Here the target is an in-plane stress of -1.5 GPa for Ca3SnO (Pm-3m), within 0.2 GPa, and the quantity we vary is the biaxial strain in the (001) plane. Calculations are done with PBE in GPAW. Keep in mind that calculations are available only at -1.5, -0.75, +0.75 and +1.5 %, so the answer has to be one of these settings.

The first run, at -1.5 %, gives -1.9 GPa.

So far the result is too low. Recall that more stretching needs more tensile stress. Following that, we try -0.75 % next and obtain -0.9 GPa. There is no setting that works. The target of -1.5 GPa falls between the results of the neighbouring settings -1.5 % and -0.75 %, and neither result is close enough. We take -1.5 %, the closer of the two, which gives -1.9 GPa. Connecting the two results with a straight line, the target is reached at about -1.20 %.